The following question is considered: at which strain along [001] under uniaxial stress is a minimum direct gap of 1.529 eV obtained for Al2Ga3AsP4 (Cm), within 0.020 eV? It is answered by calculations with LDA in CP2K 2026.2. The crystal structures had been relaxed beforehand with PBEsol. The settings open to calculation are restricted to 0, +1, +2 and +3 %.

The search is begun at +3 %, where 1.464 eV is obtained. The first run was made at the outermost setting available, and the value it gave lies below the target. Only settings on one side therefore remain, and the next run is made at +1 %, which gives 1.660 eV. A linear estimate from the last two runs places the target at about +2.3 %. The run is therefore made at +2 %, the nearest available setting, and yields 1.569 eV. Between +2 % and +3 %, which are adjacent among the available settings, the result passes through the target of 1.529 eV. Neither setting, however, gives a value within the tolerance. The nearest value, 1.569 eV, is found at +2 %, and a straight line between the two results meets the target at about +2.4 %.